# Pressure as a route to a target lattice parameter c in Al2SbP (R3m)

Which pressure gives Al2SbP (R3m) a lattice parameter c of 20.046 Å, within 0.030 Å, is determined here by calculations with SevenNet-l3i5+D3(BJ) in SevenNet. Runs could be performed at 0, 2, 4 and 8 GPa and at no other settings.

At 8 GPa, the first run yields 19.701 Å. The value so far was too low. Since pressure usually shortens the lattice parameters, the next run moved to 2 GPa, which gave 20.122 Å.

A straight line through the last two runs reaches the target at about 3.1 GPa. The nearest available setting is 4 GPa, which gives 19.967 Å. For the neighbouring settings 2 GPa and 4 GPa, the results fall on either side of 20.046 Å and both lie outside the tolerance. 2 GPa is the closer, with 20.122 Å. A straight line between the two results meets the target at about 3.0 GPa.